Candidates from gold-doped crystals with a target maximum gap near the Fermi level

Which of 13 gold-doped crystals has a maximum gap near the Fermi level of 0.7 eV, within 0.1 eV? The maximum gap near the Fermi level is calculated for one candidate at a time with HSE06 in the unnamed code. Candidates and their distance to the site's neighbours, from prior calculations:

| candidate | crystal structure | defect | mean distance to neighbours (Å) |
|---|---|---|---|
| Sn2PbTeSe2 | P2_1 | Au-doped, cell of 24 atoms | 3.132 |
| MgHgS2 | Cm | Au-doped, cell of 32 atoms | 2.532 |
| BiFeO3 | R3c | Au-doped, cell of 40 atoms | 2.164 |
| BeO | P4_2/mnm | Au-doped, cell of 64 atoms | 2.077 |
| Ag2SiTe3 | Cmc2_1 | Au-doped, cell of 36 atoms | 2.756 |
| InGaZnO4 | R3m | Au-doped, cell of 28 atoms | 2.206 |
| MnNiHO3 | Cmc2_1 | Au-doped, cell of 24 atoms | 2.146 |
| CdSiP2 | I-42d | Au-doped, cell of 40 atoms | 2.458 |
| ZrO2 | P2_1/c | Au-doped, cell of 24 atoms | 2.216 |
| Si2N2O | Cmc2_1 | Au-doped, cell of 40 atoms | 2.027 |
| LiTaO3 | R3c | Au-doped, cell of 70 atoms | 1.980 |
| BeSe | zinc blende | Au-doped, cell of 54 atoms | 2.495 |
| In2O3 | R-3c | Au-doped, cell of 30 atoms | 2.211 |

Among gold-doped crystals, a larger distance to the site's neighbours mostly goes with a smaller maximum gap near the Fermi level, according to earlier results. The search uses this.

Starting with Au-doped MnNiHO3 gives a maximum gap near the Fermi level of 3.3 eV. The result exceeds the target. Next is a crystal with a larger distance to the site's neighbours, Au-doped Sn2PbTeSe2 (3.132 Å), which gives 0.8 eV. This crystal meets the criterion, so no further candidates are checked.